The question here is the pressure at which Ni4SiGe3 (Pm) attains a lattice parameter b of 3.407 Å, within 0.001 Å, and it is answered by calculations with PBEsol in VASP. Runs could be performed at 0, 1.5, 3 and 6 GPa and at no other settings.

A first calculation at 0 GPa gives 3.433 Å. Here the value was too high, and pressure usually shortens the lattice parameters. The next setting chosen on that basis was 1.5 GPa, giving 3.427 Å. Drawing a straight line through the last two results puts the target near 6.5 GPa, so the next run is at 6 GPa, the closest setting available. It gives 3.408 Å. Since this is within the tolerance of the target value, the search was complete after three runs.